**Finding the biaxial strain in the (110) plane that gives MnFeNi6 (P4/mmm) the wanted volume per atom**

The target is a volume per atom of 11.614 Å³ for MnFeNi6 (P4/mmm), within 0.030 Å³. I varied the biaxial strain in the (110) plane and calculated each setting with MEAM in LAMMPS. Any run would have to use one of 0, +1.2, +2.4 and +3.6 %.

Starting at 0 %, I got 11.265 Å³.

Right now the value is too low. Since stretching a crystal usually gives it more volume, I moved to +2.4 %. The value there is 11.620 Å³. That result meets the target within the tolerance. No further runs are needed.